### Determination of the biaxial strain in the (0001) plane at which BiSe (P-3m1) reaches a target mean nearest-neighbour distance

The question is at which biaxial strain in the (0001) plane the mean nearest-neighbour distance of BiSe (P-3m1) equals 2.916 Å, to within 0.001 Å. It is answered by LDA calculations carried out in CP2K. Runs are available only at the following settings: 0, +0.5, +1 and +1.5 %.

Starting at 0 %, the result is 2.912 Å. The current result is too low. It is known that stretching a crystal usually moves its atoms apart. Accordingly, +1 % is chosen next. Result: 2.921 Å.

A straight line through the two most recent results crosses the target at approximately +0.44 %. Calculated at +0.5 %: 2.916 Å. The search is terminated: the tolerance is satisfied after three runs.